This section describes a search among 11 crystals of two elements for a mean nearest-neighbour distance of 2.71 Å, with a tolerance of 0.03 Å. Calculations are performed with vdW-DF3-opt2 in Quantum ESPRESSO 7.5, one candidate at a time. Before the search, the mean atomic mass of each candidate is already available, as shown in the following table.

```
candidate    structure  mean atomic mass (u)
Si5Sn            I-4m2                 43.19
ZnS        zinc blende                 48.72
IrO2            rutile                 74.74
ZrO2            Pca2_1                 41.07
V3B2            P4/mbm                 34.89
InSe             P-6m2                 96.90
InSe               R3m                 96.90
TiB2          I4_1/amd                 23.16
VPt2              Immm                147.03
GaN           P4_2/mnm                 41.87
BN                Fmm2                 12.41
```

Candidates are selected using a trend found in earlier results for crystals of two elements: those with a higher mean atomic mass mostly have a larger mean nearest-neighbour distance.

The first candidate is ZnS, for which a mean nearest-neighbour distance of 2.33 Å is obtained. The last result falls short of the target. A candidate with a higher mean atomic mass is therefore calculated: InSe (P-6m2) (96.90 u), which yields 2.67 Å. This result is below the target, so a crystal with a higher mean atomic mass is taken next: VPt2, whose mean atomic mass is 147.03 u. It gives 2.69 Å. With this result inside the tolerance, the crystal is identified as the one sought, after three runs.